### Cd6TeSe3S2 (Pm): finding the strain along [001] under uniaxial stress that gives the wanted volume per atom

The task: find the strain along [001] under uniaxial stress at which Cd6TeSe3S2 (Pm) has a volume per atom of 28.417 Å³, within 0.020 Å³. We use PET-MAD-S 1.6 in UPET 0.3.1 for each run. The calculations can be done at -1.6, -0.8, 0, +0.8 and +1.6 %. No other settings are available.

Our first setting is 0 %. It gives 28.595 Å³. With the value too high, we look to what we know: stretching a crystal usually gives it more volume. This points to -0.8 %, which gives 28.500 Å³. Using a straight line through the last two runs, we expect the target near -1.50 %. The closest setting is -1.6 %, and it gives 28.411 Å³. Good, that is within the tolerance. No more runs are needed.

Here are all the runs from above, in the order in which they were done.

```
strain (%)  volume per atom (Å³)
0                         28.595
-0.8                      28.500
-1.6                      28.411
```